The task: find among 10 crystals that contain indium one whose band gap is 0.93 eV, within 0.05 eV. I worked through the candidates one at a time with PBE+D3 in CP2K 2026.2. The geometries were relaxed beforehand, using PBEsol.

The mean atomic mass is already known for all candidates, as listed here:

```
candidate    structure  mean atomic mass (u)
AlIn3Hg2Se8         C2                 100.3
AlInCu2O4        P-3m1                  41.6
Al2GaInAsP3         Pm                  50.8
GaInBiSb          P3m1                 128.8
Ga4InSb5           R3m                 100.3
Al2InN3           P3m1                  35.1
GaInSbP         Pmn2_1                  84.3
AlGaIn2O6        P-3m1                  42.2
In4SbAs3         I-42m                 100.7
AlGaIn2S6           R3                  51.9
```

In earlier results for crystals that contain indium, a higher mean atomic mass is mostly paired with a smaller band gap. I used that pattern to decide which candidate to try. First up is In4SbAs3, with a band gap of 0.00 eV. Since the value is too low, I chose Al2GaInAsP3, with a mean atomic mass of 50.8 u, which is lower. The result is 1.23 eV. A straight line through the last two results puts the target at a mean atomic mass of about 63.0 u. Of the remaining candidates, AlGaIn2S6 comes nearest (51.9 u), and it gives 0.94 eV. This is the crystal I was looking for, and the search ends after three runs.